This entry records a search among 12 crystals that contain strontium for one with a formation energy of -2.775 eV/atom, within 0.100 eV/atom. Candidates are calculated one after another with PBEsol, using the unnamed code. Previously calculated values of the volume per atom are as follows for each candidate.

```
candidate,structure,volume per atom (Å³)
SrCaTi2O6,R3,12.4
Sr2ZrHfO6,P4/mmm,14.0
RbSr2AsBr2,P-6m2,34.2
SrGa2Au3,P6/mmm,20.2
SrHfAl2O6,P4/mmm,9.9
Sr2Ti2P2OF2,I4/mmm,16.6
Ba2SrTi3O9,P4/mmm,12.3
Sr2TiGeO6,P-3m1,12.9
SrCaO2,P-3m1,15.0
SrZnSO,Cmcm,17.1
SrCuTeO,Cmcm,22.3
Sr6TeCN2,P4/mmm,25.1
```

Among crystals that contain strontium, a larger volume per atom has mostly gone with a higher formation energy in earlier results. The search uses this to pick the next candidate.

The first candidate is SrCuTeO, with a formation energy of -1.104 eV/atom.

As the result is too high, the search moves to a smaller volume per atom, choosing Ba2SrTi3O9 (12.3 Å³). This gives -3.233 eV/atom.

Too low, so SrCaO2 is chosen next for its larger volume per atom of 15.0 Å³. Its result is -2.799 eV/atom.

With this result the crystal sought has been found, and the search ends.